I look among 12 crystals of space group Cm for one with a Debye temperature of 252.4 K, within 10.0 K. Each candidate is calculated separately with PET-OMAD-S in UPET. The table below lists the mean nearest-neighbour distance of each candidate, taken from earlier calculations.

| candidate | mean nearest-neighbour distance (Å) |
|---|---|
| Ca2MgCd3Sb4 | 2.917 |
| MgCd7Te5Se3 | 2.697 |
| TaNbC2 | 2.208 |
| Ag2HgSnSe3S | 2.517 |
| Si2Ge4SnPb | 2.468 |
| Mg4TeSe2S | 2.538 |
| YAlInN3 | 2.023 |
| Al5Ga3As4P4 | 2.365 |
| Ga4SbAs2P | 2.427 |
| Mg4Te3S | 2.621 |
| Zn5CdTe2Se3S | 2.452 |
| TaAgW3 | 2.695 |

In earlier results for crystals of space group Cm, the mean nearest-neighbour distance and the Debye temperature mostly move in opposite directions: a larger mean nearest-neighbour distance usually means a lower Debye temperature. I let this guide the search. I start with Al5Ga3As4P4. The calculation gives 361.8 K. I need a lower value, so I go to a crystal with a larger mean nearest-neighbour distance. For Mg4Te3S, with 2.621 Å, I get 197.8 K. By a straight line through the two latest results, the target should lie at a mean nearest-neighbour distance near 2.536 Å. The remaining crystal closest to this is Mg4TeSe2S (2.538 Å). Its result is 233.1 K. A straight line through the last two results puts the target at a mean nearest-neighbour distance of about 2.493 Å. Of the candidates left, Ag2HgSnSe3S comes nearest (2.517 Å), and it gives 163.4 K. The rule of thumb fails for Ag2HgSnSe3S, whose result moved away from the target. Clearly mean nearest-neighbour distance does not decide everything. I continue. Since the value is too low, I move to Ga4SbAs2P, whose mean nearest-neighbour distance is smaller at 2.427 Å. The result is 304.7 K. The result is above the target. I therefore choose Si2Ge4SnPb, with a larger mean nearest-neighbour distance of 2.468 Å, and get 258.0 K. This is the crystal I was looking for, so the search ends after six runs.